## ZrS2 (CdI2 type): setting the electron affinity by changing the number of layers

At which number of layers does the electron affinity of ZrS2 (CdI2 type) reach 5.569 eV, within 0.006 eV? Calculations with LDA in VASP 6.6.1 answer this. Relaxation of the structures was done earlier, with PBE+D3(BJ). Only the values 1, 2, 3 and 4 layers can be sampled in the calculations.

The search begins at 3 layers, which gives 5.677 eV. The value is too high. With one run, the direction is not yet known. A second run at 4 layers gives 5.696 eV. That step went the wrong way. Turning back, the run at 2 layers gives 5.644 eV. The last change helped but fell short. At 1 layer, further along, the result is 5.573 eV. This value is close enough to the target. The search is complete after four runs.